To determine the biaxial strain in the (100) plane at which NbAl5AgW2 (Fmm2) attains a strain normal to the plane of 1.16 %, within 0.10 %, a series of r2SCAN calculations was carried out in VASP. Only the settings -1, -0.5, +0.5 and +1 % can be examined, as the runs are restricted to these values.

The first calculation, at +0.5 %, gives −0.52 %. Because a crystal that is stretched in a plane usually gets thinner across it, a result that is too low points to the side of the range where −1 % lies, and the run at that setting gave 1.19 %. That result falls within the tolerance, which brought the search to an end.